Which of 11 crystals of three elements has an effective electron mass of 0.21 mₑ, within 0.02 mₑ? The effective electron mass is calculated for one candidate at a time with PBEsol in FLEUR. Structural relaxation preceded the calculations and was done with rev-vdW-DF2. For each candidate, the minimum direct gap from earlier calculations is as follows.

| candidate | structure | minimum direct gap (eV) |
|---|---|---|
| SnPbCl4 | C2/m | 2.654 |
| Sn2PF | Pmn2_1 | 0.891 |
| MgGeO2 | P4/nmm | 0.948 |
| Mo2TeSe3 | P3m1 | 1.060 |
| B2CS | P3m1 | 3.656 |
| MgPbO2 | P4/nmm | 1.748 |
| BaSnO2 | P4mm | 1.185 |
| SrSnO2 | P4mm | 1.280 |
| BaSnCl4 | R-3m | 3.757 |
| Ge2SeS | P2_1/m | 1.024 |
| WMoSe4 | P-3m1 | 1.274 |

Among crystals of three elements, a larger minimum direct gap has mostly gone with a larger effective electron mass in earlier results. The choice of candidates follows this rule. SnPbCl4 is taken first and gives 0.78 mₑ. Too high, so the search turns to a smaller minimum direct gap, choosing Sn2PF (0.891 eV), which gives 0.21 mₑ. This meets the target of 0.21 mₑ within the tolerance, so the crystal is the one looked for.